### Finding a suitable density among crystals that contain germanium

This search looked for a crystal among 16 crystals that contain germanium with a density of 4.3 g/cm³, within 0.2 g/cm³. The density was computed one candidate at a time, with PBE in VASP.

The following table lists the candidates with their mean atomic mass, which did not need to be calculated.

| candidate | structure | mean atomic mass (u) |
|---|---|---|
| Si3Ge | P-4m2 | 39.22 |
| GeSnTe3 | R-3m | 114.83 |
| Ti3Ge2 | Pm-3m | 57.77 |
| Ga2Ge3O | P6/mmm | 62.22 |
| Cs2Ge | P-3m1 | 112.82 |
| YGe6 | Fm-3m | 74.96 |
| GeSb2Te4 | I4/mmm | 118.08 |
| Ge2Sn | P6_3mc | 87.99 |
| PtSiGe3 | P-6m2 | 88.21 |
| GeSn3P | P4/mmm | 91.95 |
| Mg3Ga2GeSn2P8 | P1 | 48.14 |
| Ti3PtGe | P6/mmm | 82.26 |
| Zr2TaGe2 | P-3m1 | 101.73 |
| LiGe2As3 | P-3m1 | 62.83 |
| SiGe4 | P6/mmm | 63.72 |
| Li3GeN | R3m | 21.49 |

The choice was guided by earlier results for crystals that contain germanium, in which a higher mean atomic mass was mostly found together with a higher density. The first candidate was PtSiGe3, with a calculated density of 7.7 g/cm³. Since the result was above the target, I moved to a lower mean atomic mass and took Li3GeN (21.49 u). This gave 2.9 g/cm³. A linear estimate based on the last two results gave a mean atomic mass of about 40.95 u. The closest remaining candidate, Si3Ge at 39.22 u, gave 3.1 g/cm³. Since the result was below the target, I moved to a higher mean atomic mass and took Ga2Ge3O (62.22 u). This gave 5.4 g/cm³. A linear estimate from the last two results placed the target at a mean atomic mass of about 51.22 u. The nearest candidate left was Mg3Ga2GeSn2P8 (48.14 u), which gave 3.4 g/cm³. A straight line through the last two results put the target at a mean atomic mass of about 54.48 u. Of the remaining candidates, Ti3Ge2 came closest, with 57.77 u, and it gave 4.7 g/cm³. The search was stopped because no untried candidate had a mean atomic mass between 48.14 u and 57.77 u, which was the range where the results and the search rule placed the wanted crystal. The nearest value found was 4.7 g/cm³, for Ti3Ge2.